Using PBE in GPAW, I calculated the formation energy for one candidate at a time, to find which of 11 crystals that contain tungsten reaches -2.06 eV/atom within 0.07 eV/atom.

The mean atomic mass is already known for every candidate and is listed below:

```
candidate  structure  mean atomic mass (u)
MgCdW2O6          R3                 60.04
MnAl2W        P4/mmm                 73.19
W5Te8          P-3m1                149.23
LiRu2W       Heusler                 98.23
TaWTe8          P422                138.56
NbW6            C2/m                170.85
WSnS4            I-4                 71.80
WMoSi4        P4/mmm                 65.36
TiNi3Ir3W       Pmm2                123.06
W3MoO12           P4                 52.47
TiWN2          P-6m2                 64.93
```

In earlier results for crystals that contain tungsten, the mean atomic masses and formation energies mostly rise together, a higher mean atomic mass going with a higher formation energy. I used this when choosing among the candidates.

1. The first calculation, for WMoSi4, gave -0.41 eV/atom.
2. Since this exceeds the target, I turned to a crystal with a lower mean atomic mass, namely W3MoO12 (52.47 u), and obtained -2.09 eV/atom.

The target is met by W3MoO12, at -2.09 eV/atom, after two runs in all.